### The Fermi velocity of crystals of space group P3m1 and the search for a wanted value

Among 8 crystals of space group P3m1, the task is to identify a crystal whose Fermi velocity equals 5.94 ×10⁵ m/s within 0.20 ×10⁵ m/s. Each candidate in turn is calculated with r2SCAN+rVV10 in VASP 6.6.1. Before these calculations, the structures were relaxed with a different method, PBE.

The mean atomic mass of every candidate is already known and is listed in the following table.

```
candidate	mean atomic mass (u)
AlCuPt	95.20
TaNbN2	75.47
ZrTaCN	74.55
EuSnN2	74.67
CuAgSnBi	124.78
InNiCu	79.02
NbVCN	42.47
InCuAg	95.41
```

Earlier results for crystals of space group P3m1 indicate that a higher mean atomic mass mostly goes together with a higher Fermi velocity. The choice of candidates was based on this.

For NbVCN, the first candidate, the Fermi velocity is 3.53 ×10⁵ m/s.

Since the result lies below the target, the next candidate should have a higher mean atomic mass. This is ZrTaCN, with 74.55 u, and its calculation gives 5.43 ×10⁵ m/s.

A linear estimate from the two most recent results places the target near a mean atomic mass of 83.16 u. Among the crystals left, InNiCu, with 79.02 u, is closest and yields 5.96 ×10⁵ m/s.

The result agrees with the target of 5.94 ×10⁵ m/s within the tolerance, and the search among the crystals ends here.